Screening sheets that contain antimony for a wanted electron affinity

This search goes through 8 sheets that contain antimony to find one with an electron affinity of 5.05 eV, within 0.02 eV. The electron affinity is calculated for one candidate at a time, using LDA in SIESTA 5.4.2. For each candidate, the mean nearest-neighbour distance is already known from earlier calculations:

| candidate | form | mean nearest-neighbour distance (Å) |
|---|---|---|
| BiSbTe2Se | 2 layers | 2.963 |
| Sb2Te2Se | 2 layers | 2.956 |
| LiSbSe2 | single layer | 2.674 |
| Sb2Te3 | 3 layers | 3.029 |
| BaSb2Te4 | single layer | 3.108 |
| BiSbTeSe2 | 2 layers | 2.903 |
| Sb4Te5Se | single layer | 2.991 |
| NaSbTeSe | single layer | 2.763 |

To choose among the candidates, we lean on earlier results for sheets that contain antimony. In those, a larger mean nearest-neighbour distance mostly came with a smaller electron affinity.

Starting with BaSb2Te4, we get 4.63 eV. Too low, so the next candidate should have a smaller mean nearest-neighbour distance. We take BiSbTeSe2 (2.903 Å) and get 5.05 eV. The result falls inside the tolerance, so this crystal is the one we were after.